**Going through crystals of space group P6_3/mmc for one with the wanted shear modulus**

We want a crystal with a shear modulus of 37.69 GPa, within 5.00 GPa, from a list of 9 crystals of space group P6_3/mmc. Method: PET-MAD-S 1.6, program: UPET, one candidate per run. The table below gives the mean nearest-neighbour distance of each candidate, taken from earlier calculations.

| candidate | mean nearest-neighbour distance (Å) |
|---|---|
| Ta3Al3C5 | 2.0785 |
| BeInAs | 2.5798 |
| NaAuAs | 2.7559 |
| AlInO3 | 1.9382 |
| Nb2BP | 2.3560 |
| NaAgAs | 2.8032 |
| AlInS3 | 2.4312 |
| LiCdCu2 | 2.5194 |
| NaCuAs | 2.6052 |

Among crystals of space group P6_3/mmc, a larger mean nearest-neighbour distance mostly goes with a lower shear modulus in earlier results. We use that to guide the choice.

We started with BeInAs. Its shear modulus comes out at 16.24 GPa.

Below target. Next is AlInS3, with a smaller mean nearest-neighbour distance (2.4312 Å). Result: 32.35 GPa.

Going by a linear estimate, the target sits at a mean nearest-neighbour distance of about 2.3819 Å. We ran Nb2BP (2.3560 Å), the closest left, and got 132.34 GPa.

Stopping the search for now, with the target of 37.69 GPa not reached. Based on the rule behind the search and the results in hand, the crystal would need a mean nearest-neighbour distance in the range 2.3560 Å to 2.4312 Å, and none of the remaining candidates is in that range. The closest value came from AlInS3: 32.35 GPa.